Here it is shown how one of 11 crystals of three elements can be found with an effective electron mass within 0.030 mₑ of 0.361 mₑ. Each calculation is made with r2SCAN+rVV10 in VASP and covers a single candidate. For the relaxation of the crystal structures, which was done before these calculations, PBEsol had been used.

The minimum direct gap of each candidate is known from earlier calculations and is listed in the following table.

```
candidate  structure  minimum direct gap (eV)
HfSi3O8           C2                     5.60
Zr3Si3N8          R3                     2.89
Sc3PO7           R3m                     5.59
Si2GeN4          R3m                     3.15
Hf3Si3N8          R3                     3.21
Ga2TeS2       I4_1md                     2.49
ScInO3      P6_3/mmc                     2.91
LaAlO3          Imma                     4.36
ScIn3O6        P-3m1                     1.85
AlGa5N6         P3m1                     2.55
Tl2BrF        P4/mmm                     1.47
```

Earlier results for crystals of three elements show that those with a larger minimum direct gap mostly have a larger effective electron mass. This is used to guide the choice of the next candidate.

The calculation is first made for LaAlO3, giving 0.633 mₑ. The result lies above the target. For this reason Si2GeN4 is taken next, as its minimum direct gap is smaller (3.15 eV). A value of 0.367 mₑ is obtained. With this crystal the target is reached, so no further candidates need to be calculated.